We look among 10 films with (11-20) faces for one with an electron affinity of 3.63 eV, within 0.10 eV. The electron affinity is calculated for one candidate at a time, with PBE+D3(BJ) in GPAW. All geometries had been optimized with PBEsol before this work.

For each candidate, the band gap is known from earlier calculations. The values are as follows.

| candidate | crystal structure | film | band gap (eV) |
|---|---|---|---|
| AlGaO3(11-20) | R3c | 9.8 Å | 2.32 |
| Cd2AsCl(11-20) | R3m | 4.4 Å | 1.86 |
| CdSiP2(11-20) | R3m | 7.8 Å | 0.53 |
| GaAlAs2(11-20) | R3m | 10.0 Å | 0.75 |
| SnC(11-20) | wurtzite | 8.9 Å, H-capped | 2.34 |
| K2BrCl(11-20) | R-3m | 4.5 Å | 4.27 |
| InBP2(11-20) | R3m | 7.3 Å | 0.57 |
| MgCdTe2(11-20) | P3m1 | 9.1 Å | 2.11 |
| ZnCdSeS(11-20) | R3m | 12.0 Å | 1.53 |
| MgZnSe2(11-20) | R3m | 4.1 Å | 2.97 |

Earlier results for films with (11-20) faces show that a larger band gap mostly goes with a smaller electron affinity. This guides the choice.

1. The first candidate is MgZnSe2(11-20). Its electron affinity comes out at 3.13 eV.
2. Below the target, the search moves to a smaller band gap and takes SnC(11-20) (2.34 eV). This gives 2.23 eV.
3. The value for SnC(11-20) moved away from the target. Thus band gap is not the only factor. We go on. Since the value is too low, we try InBP2(11-20). Its band gap of 0.57 eV is smaller. The result is 4.42 eV.
4. A linear estimate from the last two results points to a band gap near 1.21 eV. The closest remaining candidate is ZnCdSeS(11-20) (1.53 eV). Its result is 4.12 eV.
5. This is too high, so a crystal with a larger band gap is next: MgCdTe2(11-20), with 2.11 eV. It gives 3.53 eV.

The tolerance is met. The search is complete after five runs.